Which of 8 crystals of space group Cmmm has a density of 13.6 g/cm³, within 0.2 g/cm³? To answer this, the density was calculated for one candidate at a time with MACE-MPA-0 in MACE 0.3.16.

The table that follows gives the mean atomic mass of each candidate, known in advance.

```
candidate   mean atomic mass (u)
ZrV                        71.08
ZrHf3N4                    85.34
ZrHfNi4Si4                 61.68
FeNiBi2                   133.12
SiSn3O8                    42.68
TaMo                      138.45
NaSrSn2O6                  44.40
HfSiO4                     45.10
```

Earlier results for crystals of space group Cmmm show that those with a higher mean atomic mass mostly have a higher density. This trend guided the choice of candidates. The search opens with ZrV, whose density comes out at 6.4 g/cm³. Since the value is below the target, the next choice is TaMo, whose mean atomic mass is higher at 138.45 u. The result is 13.7 g/cm³. This matches 13.6 g/cm³ within the tolerance, and the search ends with this crystal.